Finding the biaxial strain in the (110) plane at which K2Si2O5 (I4_1/a) reaches a target mean nearest-neighbour distance

Calculations with PBEsol in Quantum ESPRESSO 7.5 are used to find the biaxial strain in the (110) plane at which the mean nearest-neighbour distance of K2Si2O5 (I4_1/a) equals 1.829 Å within 0.001 Å. The choice is limited to -2, -1, 0, +1 and +2 %, since calculations are possible at these settings and at no others.

The search begins at 0 %, with a result of 1.825 Å. It is known that stretching a crystal usually moves its atoms apart. Because the current value is too low, the next run used +1 % and obtained 1.827 Å. A linear estimate puts the target at roughly +2.0 %, so the next run is at +2 %, the closest setting. It gives 1.829 Å. This is within the tolerance. The search is complete after three runs.